## Target density of As2O3 (P2_1/c): scan over share of As replaced by Sb

This search looked for the share of As replaced by Sb at which As2O3 (P2_1/c) had a density of 5.66 g/cm³, within 0.07 g/cm³. All runs used PBE+D3(BJ) in VASP 6.6.1. Runs were limited to 0, 37.5, 50, 75 and 100 %, and the answer was sought among these settings only.

At 75 %, the first calculation gave 5.43 g/cm³. Because the value was too low and one run could not tell the direction, the next run was placed at 50 %. It gave 5.16 g/cm³. From the last two runs, a linear estimate placed the target near 96 %. We used the closest available setting, 100 %, and obtained 5.67 g/cm³. That result was close enough to 5.66 g/cm³, so the search stopped after three runs.